Task: find the biaxial strain in the (0001) plane at which the mean nearest-neighbour distance of ScGe2SbTe5 (P3m1) reaches 2.924 Å within 0.002 Å, using rev-vdW-DF2 calculations in VASP. Runs can be made at -1.5, -0.75, 0, +0.75 and +1.5 % only.

A first run at 0 % yields 2.930 Å. Because stretching a crystal usually moves its atoms apart, a value that is too high calls for −1.5 %. Result: 2.915 Å. The last two runs, joined by a straight line, point to about −0.60 %. At −0.75 %, the closest available, the result is 2.923 Å. This lies within the tolerance. Done after three runs.